Target: an ionisation energy of 5.52 eV, within 0.04 eV. Candidates: 8 sheets that contain molybdenum. Method: LDA in Quantum ESPRESSO 7.5, one candidate per run. Before these calculations, all structures had been relaxed with r2SCAN+D3(BJ). The table lists the band gap of each candidate, taken from earlier calculations.

| candidate | form | band gap (eV) |
|---|---|---|
| MoSeS | single layer | 1.6 |
| ZrMo2O8 | 2 layers | 3.2 |
| MoS2 | single layer | 1.7 |
| MoTeSe | 4 layers | 0.4 |
| Mo2TeSe2S | 2 layers | 1.2 |
| WMoSe2S2 | single layer | 1.6 |
| MoSe2 | 2 layers | 1.2 |
| WMoTe2S2 | 2 layers | 1.1 |

Among sheets that contain molybdenum, those with a larger band gap mostly have a higher ionisation energy, according to earlier results. The search uses this trend. The search begins with WMoSe2S2, which gives 5.74 eV. Too high, so a crystal with a smaller band gap is tried: Mo2TeSe2S, at 1.2 eV, which gives 5.50 eV. This crystal is the one sought, and the search stops.